In this exercise we ask at which share of N replaced by O the lattice parameter a of TiTa2Nb2N5 (C2/m) reaches 10.01 Å, within 0.01 Å. We answer it with PET-MAD-S 1.6 calculations in UPET. Only the settings 0, 5, 10 and 20 % are open to us, so we work with these.

Run one is at 5 % and yields 9.83 Å.

We are below the target and need a second point to find the direction. At 0 %, the result is 9.82 Å.

We went the wrong way. Switching to 10 %, on the opposite side, gives 9.85 Å.

Still short of the target after a step in the right direction. We try 20 %, further on, and get 10.01 Å.

We are within the tolerance now, and the search stops.